## Search for a given transverse speed of sound among crystals of three elements

To find which of 12 crystals of three elements came to a transverse speed of sound of 2.96 km/s, within 0.06 km/s, candidates were calculated singly in UPET with PET-OMat-S. Values of mean nearest-neighbour distance from earlier calculations were available for all candidates and are given below.

| candidate | mean nearest-neighbour distance (Å) |
|---|---|
| Mg5Cd2Se7 (Immm) | 2.7715 |
| MnFeNi2 (Imm2) | 2.4967 |
| Ni5PdSn2 (Pmm2) | 2.5919 |
| CoPtSi2 (Pm) | 2.3278 |
| Cs4Sb3As3 (Cm) | 3.0739 |
| ScIn3Pt2 (R3m) | 2.7588 |
| InCu2Au (P4/mmm) | 2.7740 |
| Ti2VSi (P4/mmm) | 2.6930 |
| Ta2WMo3 (P4/mmm) | 2.7694 |
| Ti2TaCo3 (Cm) | 2.4787 |
| Si3GeSn4 (Cm) | 2.5264 |
| CoCuAg2 (P-6m2) | 2.7484 |

Among crystals of three elements, a larger mean nearest-neighbour distance had mostly gone with a lower transverse speed of sound in earlier results. The choice was guided by this.

The first candidate was Ni5PdSn2, whose transverse speed of sound came out as 2.29 km/s. A candidate with a smaller mean nearest-neighbour distance was needed because the result was too low. Ti2TaCo3, with 2.4787 Å, gave 2.16 km/s. For Ti2TaCo3, the result departed from the target in spite of its mean nearest-neighbour distance, so the rule of thumb did not fully hold. To raise the value, CoPtSi2 was calculated next, its mean nearest-neighbour distance being 2.3278 Å and thus smaller. The result was 2.96 km/s. As this crystal met the target of 2.96 km/s, it was taken as the result of the search.